## How the biaxial strain in the (0001) plane was adjusted to set the mean nearest-neighbour distance of MoSe2 (R3m)

In this example we wanted to know at which biaxial strain in the (0001) plane the mean nearest-neighbour distance of MoSe2 (R3m) reached 2.5027 Å, within 0.0008 Å. We answered this with LDA calculations in Quantum ESPRESSO 7.5. We restricted ourselves to -3, -2, -1 and 0 %, because no calculations could be carried out at any other setting.

As a starting point we chose −1 %. The result was 2.4972 Å. At this point the value was too low. We knew that stretching a crystal usually moves its atoms apart, so we chose 0 % as the next setting, on the side that this pointed to. It gave 2.5031 Å. Since this was close enough to the target of 2.5027 Å, no further runs were needed.